At which strain along [1-100] under uniaxial stress does the density of W2Se3S (P3m1) come to 9.100 g/cm³, to within 0.004 g/cm³? This is answered here by vdW-DF-C09 calculations using SIESTA 5.4.2. The available settings are restricted to -1.5, -1, -0.5 and 0 %.

The first run, at 0 %, gives 9.044 g/cm³. So far the value is too low. It is known that stretching a crystal usually lowers its density, and the search is therefore moved to −0.5 %, where 9.073 g/cm³ results. On a straight line through the last two results the target lies near −0.97 %. This is approximated by −1 %, which gives 9.101 g/cm³. The result agrees with the target, 9.100 g/cm³, to within the tolerance. The search is therefore stopped.